Goal: among 11 crystals that contain thallium, find one with a density of 8.887 g/cm³ (tolerance 0.100 g/cm³). Each candidate is calculated separately in VASP 6.6.1 at the LDA level. For each candidate the table gives the mean atomic mass, which is known beforehand.

| candidate | structure | mean atomic mass (u) |
|---|---|---|
| GaTlS2 | P-6m2 | 84.6 |
| TlTe | I4/mcm | 166.0 |
| KTlH4N2 | Pm | 34.4 |
| Y3Mg2Tl | P-3m1 | 86.6 |
| Tl2Cu2Se3S | C2 | 100.6 |
| Cs2InTlF6 | Fm-3m | 69.9 |
| TlSe | I4/mcm | 141.7 |
| Ca3Tl2Cd | P-3m1 | 106.9 |
| NaTlF4 | R-3m | 50.6 |
| CaTl3 | Cu3Au type | 163.3 |
| TlS | I4/mcm | 118.2 |

Guide for the choice: in earlier results for crystals that contain thallium, mean atomic mass and density mostly rise together. Run 1 is TlS. Result: 8.111 g/cm³. The result lies below the target. The next candidate therefore has a higher mean atomic mass: TlSe, at 141.7 u, which gives 8.934 g/cm³. The value for TlSe, 8.934 g/cm³, meets the target.